To find the strain along [001] under uniaxial stress that brings the mean nearest-neighbour distance of Si11GeN16 (P1) to 1.7300 Å, within a tolerance of 0.0004 Å, a sequence of PBEsol calculations was run with VASP. Because runs can be performed only at -2, -1, 0, +1 and +2 %, the discussion that follows is confined to these settings.

A calculation at 0 % provides the starting value of 1.7355 Å. The result so far was too high, and since stretching a crystal usually moves its atoms apart, the next run used −1 %, which gave 1.7330 Å. Drawing a straight line through the last two points suggests roughly −2.2 %, so the run is made at the nearest setting, −2 %, which yields 1.7303 Å. Since this meets the target of 1.7300 Å within the tolerance, the search ended here, having required three runs in all.